Which of the crystals that contain aluminium has the wanted minimum direct gap

A minimum direct gap of 0.64 eV, within 0.10 eV, is wanted from one of 14 crystals that contain aluminium. Calculations with TPSS in VASP 6.6.1 test the candidates one after another. The mean atomic mass of every candidate is known in advance. It is listed below.

```
candidate           structure  mean atomic mass (u)
Rb2AlAuF6               Fm-3m                 50.89
Al2In2SbAs3                Pm                 78.77
ZrAl2PbO6                 R32                 44.84
GaAlN2                 P4/nmm                 31.18
AlN               zinc blende                 20.49
AlInAs2                   R3m                 72.91
Al2TeS2                I4_1md                 49.14
InAlSb2                   R3m                 96.33
YAlO3        cubic perovskite                 32.78
AlAs              zinc blende                 50.95
ScAlN2                   R-3m                 24.99
Sc3AlN4                  R-3m                 27.23
LiAlO2               I4_1/amd                 16.48
Al2GaAs2P                P3m1                 50.75
```

In crystals that contain aluminium, a higher mean atomic mass tends to come with a smaller minimum direct gap. Earlier results show this, and it steers the next pick.

Rb2AlAuF6 is tried first. Its minimum direct gap is 1.49 eV.

The result exceeds the target, so a higher mean atomic mass is needed. AlInAs2 has 72.91 u and gives 0.61 eV.

The target was 0.64 eV, and this crystal meets it. We stop after two runs.